This section identifies which of 10 crystals of four elements has a minimum direct gap of 0.51 eV, within 0.08 eV. The minimum direct gap is calculated for one candidate at a time with PBE+D3(BJ) in GPAW. The crystal structures were relaxed beforehand with PBEsol.

Already known for all candidates is the mean atomic mass, shown in the table below.

| candidate | mean atomic mass (u) |
|---|---|
| NaSr2ClO6 (Fm-3m) | 33 |
| Zn2InAgSe4 (I-42m) | 84 |
| Al2Ag2SeS3 (C2) | 56 |
| Al4GaInSb6 (P3m1) | 85 |
| Ga4In2AsP5 (Cm) | 62 |
| Mg2SnH2O5 (Imm2) | 25 |
| AlGaIn6P8 (Pm) | 65 |
| MgZn6HgS8 (P3m1) | 55 |
| KNa2AsO4 (I-42m) | 28 |
| Ga3In2As3P2 (Cm) | 73 |

The choice of candidates rests on a trend seen in earlier results for crystals of four elements, where a higher mean atomic mass mostly comes with a smaller minimum direct gap. For the first candidate, MgZn6HgS8, the calculation gives 1.16 eV. A result above the target calls for a crystal with a higher mean atomic mass. The next candidate, AlGaIn6P8 (65 u), gives 0.84 eV. The last two results, taken on a straight line, point to a mean atomic mass of about 75 u. The closest remaining crystal, Ga3In2As3P2 with 73 u, gives 0.50 eV. This crystal is therefore the one sought, and the search ends.